Which of these 9 point defects in crystals that contain indium has a substitution energy of −0.37 eV, within 0.05 eV? We calculate the substitution energy for one candidate at a time, using PET-OMat-S in UPET 0.3.1.

Earlier calculations give us the change in volume per atom of every candidate, listed here:

| candidate | crystal structure | defect | change in volume (%) |
|---|---|---|---|
| Ga2In3N5 | R3m | Si-doped, cell of 30 atoms | 4.25 |
| InGaZnO4 | R3m | Nb-doped, cell of 28 atoms | 5.00 |
| InNi | CsCl type | Al-doped, cell of 32 atoms | −1.24 |
| Al2GaIn3N6 | P3m1 | Zn-doped, cell of 36 atoms | −1.82 |
| Ga5In2P7 | Imm2 | Hf-doped, cell of 28 atoms | 0.02 |
| AlIn2Sb3 | P3m1 | Pb-doped, cell of 24 atoms | 2.98 |
| In7Pd3 | Im-3m | Pt-doped, cell of 40 atoms | −0.06 |
| ZnIn2S4 | spinel | Li-doped, cell of 28 atoms | 0.97 |
| AlGaIn3Sb5 | R3m | Hf-doped, cell of 40 atoms | 0.11 |

To choose well, we use what earlier results show for point defects in crystals that contain indium, namely that a larger change in volume per atom mostly comes with a higher substitution energy. We begin with Nb-doped InGaZnO4, and the result is 0.56 eV. To bring the value down, we go to a crystal with a smaller change in volume per atom: Pb-doped AlIn2Sb3, at 2.98 %. This gives 0.58 eV. The value for Pb-doped AlIn2Sb3 went the wrong way, even though its change in volume per atom suggested otherwise. So the change in volume per atom is not all that counts, and we continue. Since the result is too high, the next candidate should have a smaller change in volume per atom. We take Li-doped ZnIn2S4 (0.97 %) and get −0.37 eV. So this is the crystal we were looking for, and the search stops here after three runs.